## Target lattice parameter a of Al6Sb2As3P (Cm) and the corresponding pressure

For Al6Sb2As3P (Cm), the pressure that brings the lattice parameter a to 17.5004 Å within 0.0300 Å was sought through calculations with PET-OMAD-S in UPET 0.3.1. Results can be obtained at 0, 2, 4 and 8 GPa, and at no other settings.

The first run, at 0 GPa, gave 17.8432 Å. Because pressure usually shortens the lattice parameters, a value that is too high indicates on which side the next setting should lie. Accordingly, 2 GPa was tried, with a result of 17.6680 Å. A straight line through the last two runs reaches the target at about 3.9 GPa. The nearest available setting, 4 GPa, gave 17.5138 Å. The target of 17.5004 Å was thus met within the tolerance, and no further runs were made.